The task here is to find, among 11 crystals that contain gallium, a crystal whose elastic constant C13 is 34.6 GPa within 4.0 GPa. Each candidate is calculated in turn with PBE in CP2K 2026.2. Earlier calculations provide the volume per atom of every candidate. These values are collected in the following table.

```
candidate  structure  volume per atom (Å³)
GaInN2         P-4m2                13.985
GaInCdSe4        I-4                28.523
GaIn2BiO6         R3                13.321
GaBiO3           R32                13.585
GaInCu2O4      P-3m1                13.014
TaGaC2           R3m                13.639
SrGa2Pd2      I4/mmm                20.924
ZnGaInTe4        I-4                33.448
YGa2InN4       P-42m                14.493
LuGa2InO6      P-3m1                12.268
ScGaCu2O4      P-3m1                12.338
```

To guide the choice, we rely on earlier results for crystals that contain gallium: in these, a larger volume per atom is mostly found together with a lower elastic constant C13. For GaInCu2O4, the first candidate, the calculation yields 93.4 GPa. We are above the target, so a crystal with a larger volume per atom comes next. For SrGa2Pd2, with 20.924 Å³, the value is 63.6 GPa. Drawing a straight line through the last two results, we expect the target near a volume per atom of 28.622 Å³. The closest remaining candidate is GaInCdSe4 (28.523 Å³), which yields 22.0 GPa. Here the search stops with no hit. The rule behind the search, applied to the results gathered so far, calls for a volume per atom between 20.924 Å³ and 28.523 Å³. No candidate left untried lies between these bounds. The best result obtained is still that of GaInCdSe4, which gave 22.0 GPa.